## The strain along [110] under uniaxial stress at which ScPO4 (I4_1/amd) reaches a target volume per atom

We look for the strain along [110] under uniaxial stress that brings the volume per atom of ScPO4 (I4_1/amd) to 10.468 Å³ within 0.005 Å³, calculating with PET-MAD-S 1.6 in UPET. We can perform runs at -1.5, -0.75, 0, +0.75 and +1.5 %, but at no other settings.

At 0 %, the starting point, the calculation gives 10.503 Å³. The value so far is too high. Since stretching a crystal usually gives it more volume, the next run moves to −0.75 %, which gives 10.479 Å³. The value moved toward the target but did not reach it. Going further, to −1.5 %, gives 10.453 Å³. The target of 10.468 Å³ lies between the results for −1.5 % and −0.75 %, which are neighbouring settings, but neither result is within the tolerance. The closest is −0.75 %, with 10.479 Å³. A straight line between the two results reaches the target at about −1.07 %.